Aim of this series: the share of O replaced by P giving SnO2 (rutile) a lattice parameter c of 3.196 Å within 0.003 Å, found from runs with r2SCAN+D3(BJ)-ATM in the unnamed plane-wave code. Only the settings 0, 3.12, 6.25 and 12.5 % were available for runs.

The series began at 6.25 %, with a result of 3.248 Å.

Too high. With only one point the direction was not known, so a second run followed at 0 %, giving 3.197 Å.

That met the target within the tolerance. The search was closed after two runs.